Search over share of Cu replaced by Ag for a target lattice parameter c of Cu3Rh (Cmmm)

I wanted to find the share of Cu replaced by Ag at which Cu3Rh (Cmmm) had a lattice parameter c of 2.624 Å, to within 0.010 Å, and ran PBEsol calculations in VASP to find it. Only the settings 0, 33.3, 66.7 and 100 % were available for runs, so I could not check anything in between.

I started at 33.3 %, which gave 2.654 Å. Too high, and one point was not enough to know the direction. A second run at 66.7 % gave 2.709 Å. From a linear estimate based on the last two runs, the target lay at about 15 %. I used 0 %, the nearest setting available, and got 2.591 Å. I stopped once it was clear that no setting would work. 0 % and 33.3 % are neighbours, and their results enclosed 2.624 Å, but neither came within the tolerance. A straight line through the two results crosses the target at about 17 %. The closest actual result was 2.654 Å, for 33.3 %.